Screening crystals of two elements for a wanted value of the density

The density is to be calculated with PBE in VASP, one crystal at a time, until one of 14 crystals of two elements is found with a value of 2.80 g/cm³, within 0.50 g/cm³. For every candidate, the mean atomic mass is known in advance:

| candidate | structure | mean atomic mass (u) |
|---|---|---|
| K3Ge | Cu3Au type | 47.48 |
| SiSe4 | Cmmm | 68.79 |
| GaAs | P6_3/mmc | 72.32 |
| TiH6 | Pm-3m | 7.70 |
| Ga2B3 | R-3m | 34.38 |
| AgW | Pmma | 145.86 |
| WPb | rock salt | 195.52 |
| MgGe | rock salt | 48.47 |
| Al3Pd | P6/mmm | 46.84 |
| Al2Ni | C2/m | 37.55 |
| BeMo | CsCl type | 52.48 |
| Rh8H | F-43m | 91.59 |
| Si3C | Cmcm | 24.07 |
| Sr3Ta | P6_3/mmc | 110.95 |

Among crystals of two elements, a higher mean atomic mass has mostly gone together with a higher density in earlier results. The search uses this as a guide. Candidate 1 is SiSe4, giving 4.96 g/cm³. Because the last result exceeds the target, Al3Pd is taken next for its lower mean atomic mass of 46.84 u. Its result is 3.71 g/cm³. A linear estimate from the last two results places the target near a mean atomic mass of 30.86 u. The closest remaining candidate is Ga2B3, with 34.38 u, which yields 5.36 g/cm³. Ga2B3 takes the value further from the target, not closer, which shows that the mean atomic mass is only part of the picture. The search carries on. Since the value is too high, the next crystal should have a lower mean atomic mass. The choice is TiH6, at 7.70 u, and it yields 2.55 g/cm³. That is within the tolerance, so this is the crystal the search was meant to find.